We look for the biaxial strain in the (001) plane that brings the in-plane stress of Ag3Sn (Pmmn) to -1.01 GPa, with a tolerance of 0.20 GPa. Each run uses r2SCAN in the unnamed plane-wave code. You can run the calculation only at -2, -1, +1 and +2 %.

Run one uses +1 % and returns 1.06 GPa. So far the result is too high. We know that more stretching needs more tensile stress. This tells us which side to search, and the next run uses -1 %, which gives -1.15 GPa. That meets the target within the tolerance. The search ends here, after two runs.